### Finding a target maximum zone-centre phonon frequency without LO shift among crystals of space group R3m

Among 12 crystals of space group R3m, I searched for one with a maximum zone-centre phonon frequency without LO shift within 20 cm⁻¹ of 569 cm⁻¹, calculating the candidates one at a time with SevenNet-0 in SevenNet 0.13.0.

Values of the bulk modulus from earlier calculations are available for all candidates. They are listed here.

| candidate | bulk modulus (GPa) |
|---|---|
| Sc2Al2SnC2 | 84 |
| BaZrO2F2 | 114 |
| Mg2Hg3SeS4 | 47 |
| Si3GeSnC3 | 131 |
| CdHgTeS | 37 |
| MgZn3Se4 | 54 |
| Ga5SbP2N2 | 60 |
| ZnGeAsP | 58 |
| GaAlAs2 | 63 |
| Hf2TiN2 | 171 |
| TiMoC | 173 |
| HfTa2Nb2C5 | 292 |

I relied on a trend seen in earlier results for crystals of space group R3m: where the bulk modulus is higher, the maximum zone-centre phonon frequency without LO shift is mostly higher as well.

A first run for Hf2TiN2 gives 515 cm⁻¹.

That is too low, so I turned next to a crystal with a higher bulk modulus: TiMoC, whose bulk modulus is 173 GPa. It gives 562 cm⁻¹.

This crystal meets the target of 569 cm⁻¹, and I ended the search here.